There are 13 crystals of two elements to choose from, and the one wanted has a minimum direct gap of 6.135 eV, to within 0.200 eV. Its minimum direct gap is found by calculations with HSE06@PBE in GPAW 26.7.0, done for one candidate after another. The crystal structures used here had been relaxed beforehand with a different method, r2SCAN+D3(BJ).

The following table gives the mean atomic mass of all candidates, which is known beforehand.

| candidate | structure | mean atomic mass (u) |
|---|---|---|
| InTe | P6_3/mmc | 121.2 |
| SiBr3 | C2/m | 66.9 |
| PF5 | P6_3/mmc | 21.0 |
| HfSe2 | CdI2 type | 112.1 |
| YCl3 | C2/m | 48.8 |
| As2S3 | P2_1/c | 49.2 |
| SiI3 | C2/m | 102.2 |
| BaI2 | CdI2 type | 130.4 |
| SiS2 | P4_2/nmc | 30.7 |
| SiCl3 | C2/m | 33.6 |
| HfS3 | P2_1/m | 68.7 |
| PCl3 | P6_3 | 34.3 |
| Bi2O3 | Fd-3m | 93.2 |

Among crystals of two elements, the minimum direct gap has mostly been found to decrease as the mean atomic mass becomes higher in earlier results, so this helped decide which candidate to try next. The first candidate is HfS3, and its minimum direct gap comes out as 2.065 eV. The value is too low. The next choice is therefore PF5, which has a lower mean atomic mass of 21.0 u, and its result is 10.095 eV. The last two results give a straight line. The target lies at a mean atomic mass of about 44.5 u. Of the candidates left, YCl3 is closest (48.8 u). It gives 6.203 eV. The result is within the tolerance, which means this crystal is the answer, found after three runs.